Selecting one of the films that contain titanium by its density of states near the Fermi level

The task is to find, among 12 films that contain titanium, one with a density of states near the Fermi level of 0.754 states/eV per atom ± 0.040 states/eV per atom. Candidates are calculated one after another with PBEsol in VASP 6.6.1. The following values of mean nearest-neighbour distance come from earlier calculations on the candidates.

```
candidate,crystal structure,film,mean nearest-neighbour distance (Å)
Hf3Ti2C5(010),Immm,4.5 Å,2.1405
TiAg(100),P4/nmm,8.6 Å,2.7319
ZrTiCo2(110),–,"8 Å, Zr at the surface",2.4660
Ti2HgSn(110),Pmmm,4.8 Å,2.6965
ZrHf3Ti2N6(100),C2/m,9.4 Å,2.1245
LiTiO2(001),I4_1/amd,4.2 Å,2.0007
TiAlCoCu(110),P4mm,4.0 Å,2.3942
TiAl2(100),Cmmm,7.8 Å,2.7326
Ti2Cu(001),I4/mmm,5.3 Å,2.6206
Zr2Hf3TiN6(100),C2/m,14.2 Å,2.1618
Ti2AlRu(110),P4/mmm,6.6 Å,2.6106
Ti3Sn2Sb2(001),C2/m,5.4 Å,2.7407
```

The choice of candidates is guided by a trend seen in earlier results for films that contain titanium: where the mean nearest-neighbour distance is larger, the density of states near the Fermi level is mostly higher as well.

We start with Ti3Sn2Sb2(001). Its density of states near the Fermi level comes out as 0.916 states/eV per atom. The result lies above the target, which points to a smaller mean nearest-neighbour distance. The next candidate is Ti2HgSn(110), with 2.6965 Å, and it gives 1.289 states/eV per atom. The result for Ti2HgSn(110) moved away from the target, against the rule of thumb, so the mean nearest-neighbour distance is not all that counts. The search continues. Because the last result exceeds the target, ZrTiCo2(110) is taken next for its smaller mean nearest-neighbour distance of 2.4660 Å. Its result is 0.780 states/eV per atom. This value satisfies the tolerance, and the search among the crystals stops with this one.